The question addressed here is which pressure gives GaN (wurtzite) a density of 6.294 g/cm³, with a tolerance of 0.020 g/cm³. The answer is obtained from r2SCAN calculations in VASP. Calculations are available only at the following settings: 0, 3, 6, 9 and 12 GPa.

The first run, at 3 GPa, gives 6.169 g/cm³.

The present value is too low. As pressure raises the density, the appropriate next setting is 9 GPa. The calculation at this setting gives 6.340 g/cm³.

A linear estimate based on the last two results places the target near 7.4 GPa. The run is made at the closest available setting, 6 GPa, and yields 6.256 g/cm³.

The target of 6.294 g/cm³ lies between the results for 6 GPa and 9 GPa, which are neighbouring settings, but neither result is within the tolerance. The closer of the two is 6 GPa, with 6.256 g/cm³. Linear interpolation between the two results places the target at about 7.4 GPa.